Our target is a mean nearest-neighbour distance of 2.490 Å for AlCoW (P3_112), with a tolerance of 0.003 Å. The quantity to vary is the thickness of a film with (0001) faces. Calculations are done with PBEsol in SIESTA 5.4.2. The allowed settings are 4.3, 6.4, 8.5 and 10.7 Å, and no others.

Start with a run at 10.7 Å. This gives 2.505 Å. The first setting lies at the end of the range. Its value is too high. So the search continues on the one side that is left, with 6.4 Å. This gives 2.457 Å. The target lies between the results at 6.4 Å and 10.7 Å. So we try 8.5 Å, which lies between them. It gives 2.491 Å. The value matches the target within the tolerance. The search is complete after three runs.

The next table summarizes the runs described so far. They are listed in the order in which they were carried out.

```
thickness (Å)  mean nearest-neighbour distance (Å)
10.7                                         2.505
6.4                                          2.457
8.5                                          2.491
```